**Which biaxial strain in the (110) plane gives ZrWTe8 (P422) the right in-plane stress**

So, for ZrWTe8 (P422): which biaxial strain in the (110) plane brings its in-plane stress to 1.586 GPa, to within 0.200 GPa? We'll work it out with PBEsol, using VASP 6.6.1. We can only run it at -2, -1, +1 and +2 %, so those are the settings to pick from.

First try: -2 %, which gives -1.842 GPa. We know that more stretching needs more tensile stress. With the current value too low, the sensible next step is -1 %, and that gives -0.899 GPa.

If you draw a straight line through the last two points, it reaches the target near +1.6 %. So we go to +2 %, the closest available, and get 1.620 GPa. That lands inside the tolerance around the target of 1.586 GPa, so we stop.